At which biaxial strain in the (001) plane does the minimum direct gap of MgGeO3 (C2/m) come to 4.23 eV, within 0.03 eV? I settle this with HSE06@PBE calculations in GPAW. For the structures, I used those obtained earlier by relaxation with PBEsol. The protocol allows runs at -3, -1.5, 0, +1.5 and +3 % and at no other settings.

Run 1 is at -3 %. It gives 4.80 eV. -1.5 % is my second choice: the first run sat at one end of the available settings and returned a value that was too high, so the remaining options all lie on one side. The run with -1.5 % gives 4.62 eV.

I estimate the target at about +1.8 % with a straight line through the previous two runs. Running at +1.5 %, the nearest setting, I obtain 4.33 eV. A straight line through the last two runs reaches the target at about +2.5 %. The nearest available setting is +3 %, which gives 4.24 eV. This is within the tolerance, so I stop here.